At what biaxial strain in the (0001) plane does the band gap of BN (P6_3/mmc) reach 5.212 eV, within 0.020 eV? To be settled by G0W0@PBE calculations in VASP. These calculations use geometries relaxed earlier with rev-vdW-DF2. The available settings are -3, -2, -1 and 0 %. No runs are possible between or beyond them.

Starting at −3 % gives 5.442 eV. An end setting was used first and its value is too high. Only one side is left to search, and −1 % comes next, with 5.225 eV. That meets the target of 5.212 eV within tolerance. No further runs needed.